## Finding the pressure at which CaMg3H8 (Immm) reaches a given density

To find the pressure that gives CaMg3H8 (Immm) a density of 1.560 g/cm³ within 0.009 g/cm³, I ran MACE-MPA-0 calculations in MACE. The setup allows runs at 0, 1.5, 3, 4.5 and 6 GPa and at no other settings.

Run one, at 4.5 GPa: 1.618 g/cm³.

The value so far is too high. Since pressure raises the density, the next run was 3 GPa, which gave 1.577 g/cm³.

The value moved toward the target but did not reach it. At 1.5 GPa, further along, it is 1.533 g/cm³.

No setting reaches the target of 1.560 g/cm³ within the tolerance. The target lies between the results for 1.5 GPa and 3 GPa, which are neighbouring settings, but neither result is close enough. The closest is 3 GPa, at 1.577 g/cm³. A straight line between the two results reaches 1.560 g/cm³ at about 2.4 GPa.